At which biaxial strain in the (0001) plane does the density of Ti (hcp) come to 4.54 g/cm³, within 0.01 g/cm³? To answer this, MEAM calculations are run in LAMMPS 22 Jul 2025 at several settings. Only the settings -2.4, -1.6, -0.8 and 0 % can be computed.

At 0 %, the first calculation gives 4.51 g/cm³.

The current result is too low. Since stretching a crystal usually lowers its density, the next setting is chosen on the side that corrects this, which is -0.8 %. It gives 4.56 g/cm³.

The search ends without a setting inside the tolerance. Between -0.8 % and 0 %, two adjacent settings, the result passes through 4.54 g/cm³, yet neither run is close enough. The nearer one is -0.8 %, giving 4.56 g/cm³, and a linear estimate puts the target at roughly -0.48 %.